## Which of the crystals that contain fluorine has the wanted Debye temperature?

We search 10 crystals that contain fluorine for a Debye temperature of 337 K, within 10 K, using PBEsol calculations in VASP, one candidate after another.

Earlier calculations give the volume per atom of each candidate, listed in the table below.

| candidate | volume per atom (Å³) |
|---|---|
| Al2InF9 (P-3m1) | 13.59 |
| BaSrF4 (P4/nmm) | 17.57 |
| LiMgAlF6 (P312) | 9.84 |
| LiBF4 (P-43m) | 9.87 |
| KZnF3 (cubic perovskite) | 13.37 |
| BaGeF6 (R-3m) | 13.68 |
| RbF (rock salt) | 22.06 |
| Na2BrF (P4/mmm) | 20.57 |
| NaF (rock salt) | 12.40 |
| Cs2HF (R-3m) | 28.29 |

In earlier results for crystals that contain fluorine, crystals with a larger volume per atom mostly show a lower Debye temperature. That is the rule used here to select candidates.

We start with BaSrF4. Its Debye temperature comes out as 318 K. That is too low, so the next candidate should have a smaller volume per atom: BaGeF6, with 13.68 Å³. It gives 321 K. Since the result is too low, we pick a crystal with a smaller volume per atom, namely Al2InF9 (13.59 Å³), and get 556 K. Here the search comes to an end without finding a suitable crystal. Based on the results and on the rule used to choose candidates, a volume per atom between 13.59 Å³ and 13.68 Å³ would be needed, but none of the untried candidates has one. For reference, the closest result was for BaGeF6, at 321 K.